This section searches for the pressure at which Ta2CrN3 (P-62m) has a mean nearest-neighbour distance of 2.019 Å, within 0.001 Å. The runs use LAK in VASP 6.6.1. The data set covers 0, 3, 6, 9 and 12 GPa and no intermediate settings.

Starting at 0 GPa gives a value of 2.026 Å.

The value so far is too high. Since pressure usually brings the atoms closer together, the next run uses 6 GPa, which gives 2.012 Å.

Drawing a straight line through the last two results puts the target near 3.0 GPa. The closest setting on offer, 3 GPa, gives 2.019 Å.

That result is close enough to 2.019 Å, and the search stops after three runs.

Below is a record of each run described so far, listed in the order in which it was carried out.

| pressure (GPa) | mean nearest-neighbour distance (Å) |
|---|---|
| 0 | 2.026 |
| 6 | 2.012 |
| 3 | 2.019 |